The question is which of 12 crystals of three elements has a density of 5.19 g/cm³, within 0.30 g/cm³. The density is calculated with PET-OMAD-S in UPET, one candidate at a time.

The candidates and their known mean atomic mass are these:

| candidate | structure | mean atomic mass (u) |
|---|---|---|
| TaPdSi | Pnma | 105.15 |
| YAsO4 | I4_1/amd | 37.97 |
| TiGeO4 | P-42_1m | 30.75 |
| CaSiGe | R3m | 46.93 |
| Ti4C3N | R-3m | 30.19 |
| Si2Ge3C | Cm | 47.68 |
| Ti3Zn4W3 | Amm2 | 95.66 |
| TiAl2Ru | F-43m | 50.73 |
| In2SbAs | R-3m | 106.58 |
| Hf3SiO8 | Immm | 57.63 |
| ScAgO2 | R-3m | 46.21 |
| Rb2TeBr6 | Fm-3m | 86.44 |

In crystals of three elements, as earlier results show, the density mostly rises with the mean atomic mass, being higher where the mean atomic mass is higher, and the choice follows this.

The search starts with TaPdSi, which gives 11.88 g/cm³. Since the result is too high, TiGeO4 is taken next, with its lower mean atomic mass of 30.75 u. It gives 5.17 g/cm³. The crystal sought is thus found, its value meeting the target of 5.19 g/cm³ within the tolerance.